Which of 11 crystals that contain gallium has a minimum direct gap of 0.53 eV, within 0.10 eV? We calculate the minimum direct gap for one candidate at a time, with r2SCAN+D4 in the unnamed plane-wave code. For each candidate, earlier calculations provide the volume per atom. We list these values below.

| candidate | structure | volume per atom (Å³) |
|---|---|---|
| Ga3InSe4 | P2_1/m | 25.9 |
| GaInCdO4 | Imma | 12.5 |
| GaP | R-3m | 20.1 |
| GaN | rock salt | 9.3 |
| Ga2In3As2P3 | R3m | 24.3 |
| Ga2AgAsSe2 | I-4m2 | 23.9 |
| GaAlAs2 | P3m1 | 22.6 |
| MgAlGaSe4 | I-4 | 25.2 |
| GaIn3P4 | Pmm2 | 24.0 |
| Al5Ga3As4P4 | Cm | 21.9 |
| GaSb | wurtzite | 28.4 |

Earlier results for crystals that contain gallium show that those with a larger volume per atom mostly have a smaller minimum direct gap. We use this to guide the choice. Candidate one is GaInCdO4. The calculation gives 1.75 eV. The result lies above the target. The next candidate needs a larger volume per atom. We take GaP (20.1 Å³) and get 1.62 eV. This is too high. So we pick a crystal with a larger volume per atom: Ga3InSe4, with 25.9 Å³. It gives 1.23 eV. Above the target. Next comes GaSb, with a larger volume per atom of 28.4 Å³. It gives 0.45 eV. This is within the tolerance of the target, and the search stops after four runs.